This search concerns Y2Tl2S3O (Pm) and its volume per atom. The target is 24.968 Å³, with a tolerance of 0.060 Å³. The setting to vary is the biaxial strain in the (001) plane, and the runs use PET-MAD-S 1.6 in UPET 0.3.1. We can run calculations at the following settings only: -2, -1, 0, +1 and +2 %.

We begin with a run at 0 %. This gives 24.712 Å³. At this point the value is too low. The relevant fact is that stretching a crystal usually gives it more volume. This points to +1 % as the next setting. The run gives 24.990 Å³. That meets the target of 24.968 Å³. No further runs are needed.